The heat capacity at 300 K of MgO (rock salt) as a function of share of Mg replaced by Zn, and where it hits the target

The aim is to find the share of Mg replaced by Zn at which MgO (rock salt) has a heat capacity at 300 K of 21.85 J/(K·mol of atoms), to within 0.20 J/(K·mol of atoms). The runs use PBEsol in VASP. Only the settings 0, 25, 50, 75 and 100 % are available, so the search is limited to these values.

We start at 0 % and get 18.85 J/(K·mol of atoms). The value from the first run, made at the extreme setting, is too low. With only one direction left, we take 25 % next. The result is 19.74 J/(K·mol of atoms). A linear estimate based on the last two runs gives 84 %. Next is 75 %, the closest available setting, with a result of 21.37 J/(K·mol of atoms). From the last two runs, a linear estimate points to 90 %. Rounding to the nearest available setting, we run at 100 % and obtain 22.13 J/(K·mol of atoms). We end the search without a match. The neighbouring settings 75 % and 100 % bracket the target of 21.85 J/(K·mol of atoms), yet both miss the tolerance. 100 % comes closest, giving 22.13 J/(K·mol of atoms), and a linear estimate puts the target at about 91 %.